Cs2AuSbCl6 (P4/mmm): setting the volume per atom by means of pressure

At which pressure does Cs2AuSbCl6 (P4/mmm) attain a volume per atom of 29.07 Å³, within a tolerance of 0.10 Å³? Calculations with PET-OMAD-S in UPET are used to answer this. The set of admissible settings is restricted to 0, 1, 2 and 3 GPa.

At 0 GPa, the starting point, the calculation returns 30.32 Å³. At this stage the result is too high. It is known that pressure lowers the volume per atom. The search therefore moves to 2 GPa, where the calculated value is 28.23 Å³.

The straight line through the two latest results crosses the target at about 1.2 GPa. Accordingly, the next run is made at 1 GPa, the closest available setting. It gives 29.13 Å³. This value agrees with the target of 29.07 Å³ within the tolerance, so no further run is required.